Tuning the mean nearest-neighbour distance of ZnCd2S3 (Imm2) by pressure

Calculations with PBE in VASP 6.6.1 were used to determine the pressure for which ZnCd2S3 (Imm2) reaches a mean nearest-neighbour distance of 2.4113 Å, within 0.0030 Å. The available runs are restricted to 0, 1.5, 3 and 6 GPa, and intermediate settings were not computed.

At 3 GPa, the starting point, the result is 2.3937 Å.

It is known that pressure usually brings the atoms closer together. As the value so far is too low, the search turned to 0 GPa, where the result was 2.4300 Å.

The last two runs, joined by a straight line, suggest roughly 1.5 GPa, and the nearest setting we could use, 1.5 GPa, yields 2.4109 Å.

That is close enough to the target, 2.4113 Å, and the search stops here after three runs.

The table below lists all runs described above, in the order in which they were made.

| pressure (GPa) | mean nearest-neighbour distance (Å) |
|---|---|
| 3 | 2.3937 |
| 0 | 2.4300 |
| 1.5 | 2.4109 |